Question: which of 12 crystals that contain germanium has a bulk modulus of 248 GPa, within 9 GPa? We calculate the bulk modulus one candidate at a time, using r2SCAN+D3(BJ) in the unnamed plane-wave code. For each candidate, the formation energy is known from earlier calculations. The table lists these values.

```
candidate	formation energy (eV/atom)
MgGeN2 (P3m1)	-0.558
SiGeSn2O8 (P2/m)	-2.065
GeSeS (P3m1)	-0.245
GeSnSe2S2 (Pm)	-0.354
GeSnSe2S2 (P3m1)	-0.350
ZrGeO4 (Cmmm)	-2.695
HfGeO4 (Cmmm)	-2.748
InGeTe3 (P-31m)	-0.268
Zn2Ge2AsP3 (C2)	-0.262
ZrHfTiGeO8 (P2)	-3.107
GaInGe2Te6 (P312)	-0.209
GaGeTe3 (P-31m)	-0.155
```

In earlier results for crystals that contain germanium, candidates whose formation energy is higher mostly have a bulk modulus that is lower. We rely on this when choosing.

1. We start with MgGeN2. The result is 148 GPa.
2. This is too low. So we pick a crystal with a lower formation energy: SiGeSn2O8, at −2.065 eV/atom. It gives 248 GPa.

This crystal meets the target of 248 GPa within the tolerance. We stop here, after two runs.